## Electron affinity among films with (11-20) faces

We look for an electron affinity of 4.36 eV, within 0.08 eV, among 10 films with (11-20) faces. Each candidate gets its own LDA calculation in GPAW 26.7.0. The band gap of every candidate has been calculated before. These values appear in the table.

| candidate | crystal structure | film | band gap (eV) |
|---|---|---|---|
| BeGeAs2(11-20) | R3m | 3.8 Å | 0.86 |
| Ga2AsP(11-20) | R3m | 5.9 Å | 0.19 |
| HfSiC2(11-20) | P3m1 | 10.0 Å | 1.33 |
| Ba2PCl(11-20) | R-3m | 4.6 Å | 1.22 |
| MgZn3O4(11-20) | P3m1 | 6.4 Å | 1.80 |
| ZnCdPF(11-20) | P-6m2 | 8.1 Å | 0.87 |
| AlGaBiAs(11-20) | R3m | 12.6 Å | 0.30 |
| GaInSbAs(11-20) | R3m | 4.3 Å | 1.31 |
| Si(11-20) | P6_3/mmc | 5.7 Å, H-capped | 2.04 |
| Cd3Te2Se(11-20) | P3m1 | 8.9 Å | 1.29 |

For films with (11-20) faces, band gap and electron affinity mostly move in opposite directions in earlier results. A larger band gap thus points to a smaller electron affinity. This rule is limited to films with (11-20) faces. For the first candidate, Ba2PCl(11-20), the electron affinity is 1.92 eV. The result is below the target, so we pick a crystal with a smaller band gap. This is AlGaBiAs(11-20), with 0.30 eV. It yields 4.33 eV. Its result meets the target of 4.36 eV. This crystal is the answer.